**Minimum direct gap of InP (zinc blende) versus pressure: search for a target value**

The minimum direct gap of InP (zinc blende) should reach 1.427 eV, within 0.020 eV. The pressure needed for this is found by G0W0@PBE calculations in VASP 6.6.1. All structures had been relaxed with PBEsol before these calculations. Only the settings 0, 1, 2 and 3 GPa are accessible to the calculations.

Starting at 2 GPa, the result is 1.381 eV. This is too low, and one run does not show which way to go. A second run at 1 GPa gives 1.290 eV. The direction was wrong. A run on the other side, at 3 GPa, gives 1.463 eV. None of the available settings meets the target. The results for 2 GPa and 3 GPa, which are neighbours, enclose 1.427 eV but both lie outside the tolerance. Of the two, 3 GPa is closer, with 1.463 eV. Linear interpolation gives an estimate of about 2.6 GPa.